**Exercise: searching crystals that contain molybdenum for a wanted elastic constant C33**

This example searches among 11 crystals that contain molybdenum. The goal is an elastic constant C33 of 269.0 GPa, within 10.0 GPa. Each run calculates one candidate with PET-OMat-S in UPET 0.3.1. Each candidate's volume per atom is known from earlier calculations and is shown in the table.

| candidate | structure | volume per atom (Å³) |
|---|---|---|
| Li2Cu2MoS4 | I-42m | 18.34 |
| LaMo2B2 | I4/mmm | 15.99 |
| MoB2 | P6/mmm | 8.80 |
| Hf2WMo2C5 | R-3m | 11.21 |
| ZrHf2MoN4 | P3m1 | 11.77 |
| AgMo | R-3m | 16.53 |
| TaWMo2CN3 | P3m1 | 10.46 |
| Al4Ni2Ru2Mo | P3m1 | 15.80 |
| BaMoS3 | P6_3/mmc | 23.34 |
| MoTe2O9 | P-3m1 | 13.89 |
| NbCo2Mo | P4mm | 13.87 |

Among crystals that contain molybdenum, a larger volume per atom mostly goes with a lower elastic constant C33. This is known from earlier results, and it guides our choice.

Start with AgMo. Its elastic constant C33 is 242.4 GPa. This is too low. So we pick a crystal with a smaller volume per atom: LaMo2B2, with 15.99 Å³. It gives 154.1 GPa. The value for LaMo2B2 went away from the target. The volume per atom is clearly not the only factor. The search continues. We are too low. A crystal with a smaller volume per atom should help. NbCo2Mo has 13.87 Å³ and gives 282.6 GPa. A straight line through the last two results puts the target at a volume per atom of about 14.09 Å³. Of the crystals left, MoTe2O9 comes nearest, with 13.89 Å³. It gives 262.9 GPa. The calculation for MoTe2O9 gives 262.9 GPa, within the tolerance. The answer is MoTe2O9, found after four runs.